The aim is to identify which of 14 crystals of three elements has an effective hole mass of 0.97 mₑ, within 0.08 mₑ. The effective hole mass is calculated for one candidate at a time with PBE in CP2K 2026.2. Prior to these calculations, the structures had been relaxed using PBEsol.

For each candidate, the band gap has been obtained in earlier calculations. These values are listed here.

| candidate | band gap (eV) |
|---|---|
| Mg3ZnO4 (P3m1) | 2.1 |
| Ga5As2P3 (R3m) | 1.0 |
| Zn3CdS4 (P3m1) | 1.6 |
| ZnCO3 (R-3c) | 3.7 |
| InBN2 (R3m) | 0.9 |
| B3P2N (Imm2) | 0.7 |
| Al2In3P5 (Imm2) | 1.5 |
| NaInTe2 (I4/mcm) | 0.6 |
| AlHO2 (Pnma) | 6.0 |
| SnSiO4 (P-3m1) | 1.6 |
| Y3ScO6 (P3m1) | 3.7 |
| Y2ReO5 (P4/n) | 0.9 |
| Lu2MgO4 (I4/mmm) | 3.3 |
| Na2BrCl (P4/mmm) | 4.6 |

Earlier results for crystals of three elements show that those with a larger band gap mostly have a larger effective hole mass. This is used to guide the choice of candidates. A first calculation for Zn3CdS4 gave an effective hole mass of 0.49 mₑ. As the last result is too low, Lu2MgO4, with a larger band gap (3.3 eV), was calculated next and gave 1.31 mₑ. A straight line through the last two results put the target at a band gap of about 2.6 eV. Of the remaining candidates, Mg3ZnO4 came nearest (2.1 eV) and gave 1.00 mₑ. This crystal reproduces 0.97 mₑ within the tolerance and is therefore the one that was looked for.